So here's the problem: for PtRu9 (P-6m2), what pressure gives a lattice parameter c of 21.60 Å, to within 0.01 Å? We'll work it out with SevenNet-l3i5 calculations in SevenNet. We can only run the calculation at a fixed set of settings, namely 0, 1.5, 3 and 4.5 GPa.

The first run, at 1.5 GPa, gives 21.66 Å. The value so far is too high. We know that pressure usually shortens the lattice parameters, so the next setting should lie on the side that corrects this. That points to 3 GPa, which gives 21.63 Å.

A straight line through the last two results hits the target at roughly 4.5 GPa. The nearest setting to that is 4.5 GPa, which gives 21.60 Å. So the result falls within the tolerance, and the search is finished after three runs.